**Finding a target transverse speed of sound among crystals of space group Amm2**

We search among 14 crystals of space group Amm2 for one with a transverse speed of sound of 2.313 km/s. A difference of 0.100 km/s is allowed. Each candidate is calculated in turn with PBEsol in VASP. Each candidate's mean atomic mass is known in advance. It is listed below.

```
candidate     mean atomic mass (u)
V3CN2                        32.14
ZrPN3                        32.84
SrCa3Zn2N4                   39.46
AlGaIn2Sb3As                 95.82
Al3GaSb3As                   73.86
Mg4H7F                       10.27
Y3BiSe2O4                    69.76
Sr2ScTaO6                    49.71
HfGeO4                       52.52
HgPb3Te3Se                  160.50
ZnCd2HgS4                    77.38
K2PtIBr3                     91.41
WMoO6                        46.97
Al3BSb2As2                   60.64
```

For crystals of space group Amm2, earlier results link mean atomic mass and transverse speed of sound. Where the mean atomic mass is higher, the transverse speed of sound is mostly lower. This helps us pick candidates.

The first candidate is Sr2ScTaO6. Its transverse speed of sound comes out as 3.507 km/s. This lies above the target. So we move to a higher mean atomic mass. K2PtIBr3 has 91.41 u and gives 1.208 km/s. The straight line through the last two results reaches the target at a mean atomic mass of about 71.37 u, and Y3BiSe2O4 (69.76 u) is closest among those left. It gives 2.284 km/s. With this crystal the search is complete.